The question is which of 15 crystals of space group P3m1 that contain nitrogen has a formation energy of -0.864 eV/atom, to within 0.060 eV/atom. Candidates are calculated one after the other with PBE in VASP. The table below lists the volume per atom for each candidate. These values come from earlier calculations.

| candidate | volume per atom (Å³) |
|---|---|
| Al3In5N8 | 13.97 |
| EuSnSbN | 24.67 |
| Sc2InBN4 | 13.07 |
| ZrHf3Nb2N6 | 11.45 |
| CrW3N4 | 11.61 |
| AlFePN | 14.95 |
| Ga6Sb2P3N | 22.15 |
| ScAl3N4 | 11.59 |
| ScAl3In2N6 | 13.05 |
| AlGa3In2N6 | 12.97 |
| Hf2WCN2 | 11.53 |
| Al5GaAs2N4 | 14.37 |
| ZrW3N4 | 12.70 |
| In3B3AsN5 | 12.34 |
| AlGa2SbAs2N2 | 17.81 |

For crystals of space group P3m1 that contain nitrogen, those with a larger volume per atom have mostly shown a higher formation energy in earlier results. The choice of the next candidate follows this pattern.

The search starts with Ga6Sb2P3N, which gives -0.116 eV/atom. Too high a value calls for a smaller volume per atom. The candidate AlGa2SbAs2N2, with 17.81 Å³, is calculated next and gives -0.049 eV/atom. The rule of thumb fails for AlGa2SbAs2N2, whose result lies further from the target. Other factors besides the volume per atom must play a role. The search proceeds. Since the result is too high, a candidate with a smaller volume per atom is chosen. Hf2WCN2 has a volume per atom of 11.53 Å³ and gives -0.846 eV/atom. With this result the sought crystal is found. The search is complete.